MgSe (rock salt): choice of biaxial strain in the (111) plane for a target mean nearest-neighbour distance

PBE+D4 calculations in CP2K 2026.2 are used to find the biaxial strain in the (111) plane that gives MgSe (rock salt) a mean nearest-neighbour distance of 2.749 Å. A result within 0.003 Å counts as a match. The settings that can be computed are -1.2, 0, +1.2 and +2.4 %.

The first calculation is done at 0 %. It gives 2.743 Å.

A value that is too low calls for a change of setting. It is known that stretching a crystal usually moves its atoms apart. This points to +2.4 %. With +2.4 %, the value is 2.776 Å.

The target is bracketed by 0 % and +2.4 %. A run at +1.2 %, inside that range, gives 2.760 Å.

The results for 0 % and +1.2 % lie on either side of 2.749 Å. These two settings are neighbours, so nothing lies between them. Neither is close enough. 0 % comes closest, with 2.743 Å. Interpolating in a straight line gives about +0.4 %.